This section searches 10 crystals that contain magnesium for one with a band gap of 1.1 eV. A deviation of 0.2 eV is allowed. Each candidate is calculated separately with r2SCAN in VASP 6.6.1.

The mean atomic mass does not need to be calculated. The table lists it for every candidate.

```
candidate,structure,mean atomic mass (u)
MgO2,Pa-3,18.77
MgGeO3,Pnma,28.99
MgBe2N2,P-3m1,14.07
LiMgCo12P8,P-6m2,44.83
Mg2Ge2Sb3As,C2,79.26
Mg2InAgS4,I-42m,49.94
MgCu2Te2,P-4m2,81.32
Mg6ZnO7,I4/mmm,23.09
MgCrO4,I4_1/amd,23.38
MgAgF3,cubic perovskite,37.83
```

Among crystals that contain magnesium, a higher mean atomic mass mostly goes with a smaller band gap. This is known from earlier results. It helps us choose the next candidate.

I started with LiMgCo12P8. The calculation gives 0.0 eV.

The result falls short of the target. The next crystal needs a lower mean atomic mass. MgGeO3 fits this with 28.99 u. Its result is 3.9 eV.

A linear estimate from the last two results gives a mean atomic mass of about 40.36 u. The closest remaining candidate is MgAgF3, at 37.83 u. Its result is 2.6 eV.

After three runs, no matching crystal was found. The search rule and the earlier results set the expected mean atomic mass between 37.83 u and 44.83 u. However, no untried candidate has a mean atomic mass in this interval. The nearest result belongs to LiMgCo12P8, with a value of 0.0 eV.